The task is to find a crystal with an effective electron mass of 0.51 mₑ, within 0.02 mₑ, among 9 sheets that contain tellurium. Each candidate is calculated separately with LDA in CP2K 2026.2. Before these calculations, the structures were relaxed with r2SCAN+D3(BJ). The following table gives the band gap of the candidates. The values come from earlier calculations.

```
candidate	form	band gap (eV)
Bi2Te3	3 layers	0.5
GaTe	single layer	1.4
Mo2TeS3	single layer	1.5
Ga2TeSe	3 layers	0.5
MoTeS	single layer	0.9
GeBiTe3	single layer	1.0
BiSb5Te9	single layer	0.7
In4TeSeS2	single layer	1.1
Bi3SbTe6	2 layers	0.6
```

In earlier results for sheets that contain tellurium, the band gap and the effective electron mass mostly rise together, so a larger band gap points to a larger effective electron mass. This rule informs the choice.

For Bi2Te3, the first candidate, the calculation yields 0.08 mₑ. The next candidate, GaTe, has a larger band gap of 1.4 eV, since the last result was too low. It gives 0.28 mₑ. This is too low, so a crystal with a larger band gap comes next. It is Mo2TeS3, with a band gap of 1.5 eV, and it gives 0.50 mₑ. With this result the target is met within the tolerance. This crystal is the answer, and the search took three runs.